Finding the thickness of a film with (100) faces that gives HfSiO4 (Pmn2_1) a chosen mean nearest-neighbour distance

Our task is to find the thickness of a film with (100) faces that brings the mean nearest-neighbour distance of HfSiO4 (Pmn2_1) to 1.796 Å, within 0.003 Å. Each trial is a calculation with MACE-MPA-0+D3(BJ), run in MACE 0.3.16. Runs can only be made at 4.5, 6, 7.5 and 8.9 Å.

The first run, at 6 Å, gives 1.756 Å. The result is too low, but one point alone does not show the direction. A second run at 8.9 Å gives 1.802 Å. The runs at 6 Å and 8.9 Å bracket the target. A run at 7.5 Å, which lies between them, gives 1.794 Å. We are now within the tolerance, and the search is complete.